At which biaxial strain in its plane does the electron affinity of GeAsSe (single layer) reach 4.12 eV, within 0.01 eV? To answer this, we ran LDA calculations in Quantum ESPRESSO. Before these calculations, all structures had been relaxed with PBEsol. The available runs cover 0, +1, +2 and +3 %, and nothing in between or beyond.

Starting at 0 %, we get 4.04 eV.
At the end of the range, the first run gave a value that is too low. That leaves settings on one side only. Next is +2 %, which gives 4.23 eV.
From the last two runs, a linear estimate gives roughly +0.8 %. The next run is at +1 %, the nearest available, and gives 4.12 eV.
It is within the tolerance, so the search is done after three runs.